The target is a density of 9.74 g/cm³ for Ni3Pd (Fm-3m), with a tolerance of 0.03 g/cm³. The setting to be varied is the pressure. All runs use PBE in VASP 6.6.1. Calculations are available only at the following settings: 0, 3, 6 and 12 GPa.

We begin at 0 GPa. The result is 9.60 g/cm³. The current value is too low. We recall that pressure raises the density. This points to 3 GPa as the next setting, and the calculation gives 9.76 g/cm³. The target of 9.74 g/cm³ is thus met. The search required two runs.